The task is to find, among 9 crystals of space group P-6m2, a crystal whose density is 4.54 g/cm³ to within 0.30 g/cm³. The density is computed with PET-OMat-S in UPET 0.3.1, one crystal after another.

As a guide we use the mean atomic mass, known for all candidates and listed below.

| candidate | mean atomic mass (u) |
|---|---|
| Nb3VN4 | 48 |
| LaAgAu | 148 |
| Ca3BiP | 72 |
| GaBC | 31 |
| LaNiAg | 102 |
| Ta2Nb2CrN5 | 67 |
| AlCu3 | 54 |
| VIr6Re | 174 |
| Mg2PCl | 29 |

In earlier work on crystals of space group P-6m2, crystals with a higher mean atomic mass mostly had a higher density. We rely on this trend, within crystals of space group P-6m2, to pick the next candidate.

Starting with VIr6Re, we find a density of 20.20 g/cm³. The value exceeds the target, so Mg2PCl, with a lower mean atomic mass of 29 u, comes next and gives 2.08 g/cm³. The linear estimate through the last two points is a mean atomic mass of about 49 u. We calculate Nb3VN4, whose mean atomic mass of 48 u is closest, and get 7.61 g/cm³. From the last two results, a linear estimate gives a mean atomic mass of about 37 u. Among the crystals not yet calculated, GaBC is closest with 31 u. Its result is 4.74 g/cm³. That makes it the crystal we set out to find.